The biaxial strain in the (0001) plane that brings the band gap of Si3GeC4 (P3m1) to 1.95 eV ± 0.01 eV is sought, using PBE in CP2K. All structures had been relaxed with PBEsol before these calculations. Calculations can be set up at -1.5, -1, -0.5 and 0 % and at no other settings.

A first calculation at 0 % yields 2.05 eV. The first run already used a setting at the end of the range, and its value came out too high. That leaves only the settings on one side of it, so the next run uses -0.5 %. It gives 2.02 eV. From a straight line through the last two points, the target lies near -1.67 %. At -1.5 %, the nearest setting, the result is 1.95 eV. The result lies within the tolerance, and no further runs are needed.

The table gives every run from the preceding steps, ordered as they were performed.

```
strain (%),band gap (eV)
0,2.05
-0.5,2.02
-1.5,1.95
```